### Setting the volume per atom of Ga2TeS (P4/mmm) by pressure

At which pressure does the volume per atom of Ga2TeS (P4/mmm) reach 21.22 Å³, within 0.06 Å³? PBEsol calculations in VASP are used to find out. Runs are available only at 0, 1, 2 and 4 GPa.

A first calculation at 4 GPa yields 20.10 Å³. The last result is too low. Given that pressure lowers the volume per atom, the search continues with 1 GPa. The result there is 20.91 Å³. A straight line through the last two runs reaches the target at about -0.1 GPa. The nearest available setting, 0 GPa, gives 21.22 Å³. The search is complete after three runs, since this value is within the tolerance.